# Searching among crystals of two elements for a chosen density

This section searches 10 crystals of two elements for one with a density of 1.772 g/cm³, to within 0.200 g/cm³. Candidates are calculated one at a time with r2SCAN+D3(BJ) in VASP.

For all candidates the mean atomic mass is available in advance, as shown below.

| candidate | structure | mean atomic mass (u) |
|---|---|---|
| CO2 | rutile | 14.67 |
| RuS4 | C2/c | 45.86 |
| HgSe | zinc blende | 139.78 |
| MoO2 | rutile | 42.65 |
| SeI2 | rutile | 110.92 |
| AsS | rock salt | 53.49 |
| BaAu2 | P6/mmm | 177.09 |
| MnS2 | P-1 | 39.69 |
| WS3 | P4/ncc | 70.00 |
| Li2O | Pn-3m | 9.96 |

The choice was guided by a trend seen in earlier results for crystals of two elements, namely that a higher mean atomic mass mostly comes with a higher density.

As a starting point, MnS2 is calculated, giving a density of 4.125 g/cm³.

The value exceeds the target, and the search therefore moves to a lower mean atomic mass. For Li2O, with a mean atomic mass of 9.96 u, the result is 1.417 g/cm³.

A linear estimate from the two most recent results places the target near a mean atomic mass of 13.86 u. Among the crystals left, CO2, with 14.67 u, is closest and yields 1.800 g/cm³.

This crystal therefore meets the target of 1.772 g/cm³, and no further candidates need to be examined.